**AlGaAsN (R3m): adjusting biaxial strain in the (0001) plane to reach a given density**

The aim is to find the biaxial strain in the (0001) plane at which AlGaAsN (R3m) has a density of 4.708 g/cm³ to within 0.010 g/cm³, using PET-OMAD-S in UPET 0.3.1. Only -0.75, 0, +0.75 and +1.5 % can be used as settings for the runs.

Starting at 0 %, we obtain 4.681 g/cm³. So far the result is too low, and stretching a crystal usually lowers its density. That points to -0.75 %, which gives 4.731 g/cm³. Neither -0.75 % nor 0 % gets within the tolerance of the target, although 4.708 g/cm³ lies between their results and the two settings are neighbours. The nearer is -0.75 %, giving 4.731 g/cm³. Interpolating linearly gives about -0.41 %.